I look among 8 crystals of space group P-43m for one with a minimum direct gap of 5.435 eV, within 0.030 eV. Each candidate is calculated separately with GLLB-SC in GPAW. Before these calculations, I relaxed the crystal structures with a different method, PBEsol.

For each candidate I already have the mean atomic mass, shown in the table below.

| candidate | mean atomic mass (u) |
|---|---|
| Li2Zn3Te4 | 80.0 |
| Al3InSb4 | 85.4 |
| GaAl3N4 | 25.8 |
| Al3InAs4 | 61.9 |
| GaIn3P4 | 67.3 |
| Zn3CdSe4 | 78.1 |
| In3BP4 | 59.9 |
| Al4AsP3 | 34.5 |

Earlier results for crystals of space group P-43m show that those with a higher mean atomic mass mostly have a smaller minimum direct gap. I use this to choose the next candidate.

I begin the search with GaIn3P4 and obtain 1.714 eV. Too low. The next candidate should have a lower mean atomic mass, so I pick GaAl3N4 (25.8 u), which gives 5.448 eV. With this result I have found the crystal I was looking for.